Which of 12 crystals of the CdI2 type has an elastic constant C13 of 18 GPa, within 1 GPa? The candidates were calculated one at a time with PBE+D3(BJ) in VASP 6.6.1 to answer this. For each candidate, the formation energy is already known from previous calculations and is shown below.

| candidate | formation energy (eV/atom) |
|---|---|
| PtSe2 | -0.382 |
| ZrO2 | -3.242 |
| MgBr2 | -1.734 |
| SnSe2 | -0.368 |
| WS2 | -0.656 |
| ZrTe2 | -0.887 |
| HfO2 | -3.359 |
| CdCl2 | -1.184 |
| MgI2 | -1.370 |
| VS2 | -0.985 |
| PdTe2 | -0.348 |
| TiTe2 | -0.701 |

For crystals of the CdI2 type, previous results indicate that the elastic constant C13 is mostly higher when the formation energy is higher, and the search made use of this.

1. The first calculation, for PdTe2, gives an elastic constant C13 of 54 GPa.
2. Being too high, the result leads to ZrO2, a candidate with a lower formation energy of -3.242 eV/atom. Its calculation gives 9 GPa.
3. The value is too low, which points to a crystal with a higher formation energy, and MgBr2, whose formation energy is -1.734 eV/atom, yields 7 GPa.
4. The result for MgBr2 moved away from the target, against the rule of thumb, so the formation energy is evidently not all that counts. The search goes on. Since the result lies below the target, the next candidate has a higher formation energy. It is VS2, at -0.985 eV/atom, and it gives 18 GPa.

The value is close enough to 18 GPa to identify this crystal as the one sought, after four runs.